Using CP2K 2026.2 with optB88-vdW, the effective hole mass is calculated for one of 11 crystals that contain scandium after another, until one comes within 0.04 mₑ of 0.49 mₑ.

The band gap of each candidate comes from earlier calculations and is collected in the following table.

| candidate | band gap (eV) |
|---|---|
| ScPtSb (half-Heusler) | 0.6 |
| ScGaN2 (P3m1) | 2.0 |
| CaLuScTe2Se2 (P2/m) | 0.6 |
| ScInAsCl (R3m) | 1.4 |
| Sc2TeSe2 (R3m) | 0.5 |
| Sc2AlInN4 (P3m1) | 1.9 |
| Sc5In2N7 (C2/m) | 0.7 |
| YScGaN3 (Imm2) | 1.0 |
| ScN (P6_3/mmc) | 0.5 |
| YScAl2N4 (P2/m) | 0.7 |
| CaYScTe2Se2 (P2/m) | 0.6 |

Earlier results for crystals that contain scandium show that those with a larger band gap mostly have a larger effective hole mass, which helps guide the choice.

1. First up is ScInAsCl, with a result of 1.25 mₑ.
2. To bring the value down, a crystal with a smaller band gap is needed. Sc5In2N7, with a band gap of 0.7 eV, gives 0.50 mₑ.

So this is the crystal in question, and the search stops after two runs.